For ZnNi2PdSb4 (P2/m), the biaxial strain in the (100) plane was sought at which the calculated density equals 8.38 g/cm³ within 0.03 g/cm³. All runs used PBE in VASP. Only the settings -3, -1.5, 0, +1.5 and +3 % were accessible in the calculations.

A value of 8.13 g/cm³ is obtained in the first run, at 0 %. So far the result is too low, and stretching a crystal usually lowers its density. The search therefore moves to −3 %, where the value is 8.38 g/cm³. The result meets the target of 8.38 g/cm³ within the tolerance, which ends the search.